# Finding a given maximum zone-centre phonon frequency without LO shift among crystals of three elements

Calculations with SevenNet-l3i5 in SevenNet 0.13.0 are used, one candidate at a time, to find which of 10 crystals of three elements reaches a maximum zone-centre phonon frequency without LO shift of 525.9 cm⁻¹, allowing 10.0 cm⁻¹.

The following table gives, for each candidate, the mean nearest-neighbour distance obtained in earlier calculations.

| candidate | structure | mean nearest-neighbour distance (Å) |
|---|---|---|
| GaAuO3 | C2/c | 2.0111 |
| MgZnCl4 | Cmmm | 2.4532 |
| Fe3Ni8Au | Pmmm | 2.4849 |
| Ni2PtSn | Heusler | 2.6371 |
| MnFeCo6 | P4/mmm | 2.4505 |
| FePtAs | P-62m | 2.4697 |
| LiTlFe2 | P6_3/mmc | 2.5512 |
| ZrWN2 | P-3m1 | 2.2562 |
| Cs3LuBr6 | Fm-3m | 3.1341 |
| Zn4SiS6 | Cc | 2.2644 |

Among crystals of three elements, a larger mean nearest-neighbour distance has generally gone together with a lower maximum zone-centre phonon frequency without LO shift in earlier results, which helps to decide which candidate to try. The crystal Cs3LuBr6 comes first, and its maximum zone-centre phonon frequency without LO shift turns out to be 167.3 cm⁻¹. That is too low, so a crystal with a smaller mean nearest-neighbour distance is chosen next: MgZnCl4, whose mean nearest-neighbour distance is 2.4532 Å. It gives 314.6 cm⁻¹. The value is too low, which points to a smaller mean nearest-neighbour distance. The next choice, GaAuO3 at 2.0111 Å, yields 599.9 cm⁻¹. By a linear estimate from the last two results, the target corresponds to a mean nearest-neighbour distance near 2.1258 Å. The closest remaining candidate is ZrWN2 (2.2562 Å), which yields 529.1 cm⁻¹. With this the result falls inside the tolerance, which identifies the crystal that was looked for.